Setting the density of states near the Fermi level of Fe (bcc) by adjusting the thickness of a film with (111) faces

The aim is to find the thickness of a film with (111) faces giving Fe (bcc) a density of states near the Fermi level of 1.190 states/eV per atom, accurate to 0.009 states/eV per atom. Each run is a revPBE calculation in FLEUR. Structures were not relaxed in these runs but taken from a prior relaxation with PBEsol. The runs are restricted to 4.9, 8.1, 11.3 and 14.6 Å. No other settings can be used.

At 4.9 Å, the first value obtained is 1.246 states/eV per atom.

With the first run at the end of the available range and its result too high, the search can only move one way. Next is 11.3 Å, which gives 1.137 states/eV per atom.

The target lies between the results at 4.9 Å and 11.3 Å, so the next run is at 8.1 Å, in between. It gives 1.191 states/eV per atom.

That is close enough to the target of 1.190 states/eV per atom, and the search stops after three runs.